For ZrSe2 (CdI2 type), the pressure that gives a density of 5.90 g/cm³, within 0.03 g/cm³, is sought with PBE+D3(BJ) calculations in VASP. Available settings for runs: 0, 1.5, 3 and 4.5 GPa, and none in between.

Starting at 0 GPa gives 5.66 g/cm³. The current value is too low. As pressure raises the density, the search steps to 3 GPa and obtains 6.07 g/cm³. On a straight line through the last two points, the target lies at about 1.8 GPa. A run at the nearest setting, 1.5 GPa, gives 5.89 g/cm³. That is close enough to 5.90 g/cm³, within tolerance, so no further run is made.

The table below lists each run in the order it was made.

\begin{tabular}{lr}
\hline
pressure (GPa) & density (g/cm³) \\
\hline
0 & 5.66 \\
3 & 6.07 \\
1.5 & 5.89 \\
\hline
\end{tabular}